Finding the biaxial strain in its plane at which NbIBrO (single layer) reaches a target electron affinity

At which biaxial strain in its plane does the electron affinity of NbIBrO (single layer) reach 4.84 eV, within 0.01 eV? This section answers the question with PBEsol calculations in VASP. Calculations are available only at -0.75, 0, +0.75 and +1.5 %.

The initial run is made at 0 % and gives 4.80 eV. A value below the target after one run leaves the direction open, so the next run is placed at +0.75 %. The result is 4.76 eV.

A straight line through the last two runs reaches the target at about -0.75 %. The nearest available setting is -0.75 %, which gives 4.84 eV. The result is close enough to 4.84 eV to lie within the tolerance, so the search stops here.